## Screening crystals that contain fluorine by band gap

Using HSE06@PBE in GPAW, the band gap was calculated for one candidate at a time, to find which of 11 crystals that contain fluorine reaches 4.04 eV, within 0.20 eV. Structures were relaxed with PBEsol first, and the properties were then calculated on those fixed structures with a different method. The mean atomic mass of every candidate is already known and is listed below.

\begin{tabular}{lr}
\hline
candidate & mean atomic mass (u) \\
\hline
SrAgTeF (P4/nmm) & 85.52 \\
AgBiF4 (Pmn2\_1) & 65.47 \\
InF3 (ReO3 type) & 42.95 \\
BaLiF3 (cubic perovskite) & 40.25 \\
Na2PdF6 (Fm-3m) & 29.60 \\
Cd3Br3ClF2 (Fmm2) & 72.27 \\
Mg3HgF8 (Pmmm) & 35.46 \\
Na2MgF4 (I4/mmm) & 20.90 \\
Cs2InAgF6 (Fm-3m) & 60.25 \\
YOF (R-3m) & 41.30 \\
NaF (P6\_3/mmc) & 20.99 \\
\hline
\end{tabular}

For crystals that contain fluorine, previous calculations suggest a simple rule: where the mean atomic mass is higher, the band gap is mostly smaller. The next candidate is picked accordingly. A first calculation for NaF yields a band gap of 7.77 eV. Too high, so we looked for a higher mean atomic mass. The choice is Cs2InAgF6, whose mean atomic mass is 60.25 u, and the result is 4.03 eV. That settles it. This crystal is the one looked for, after two runs in total.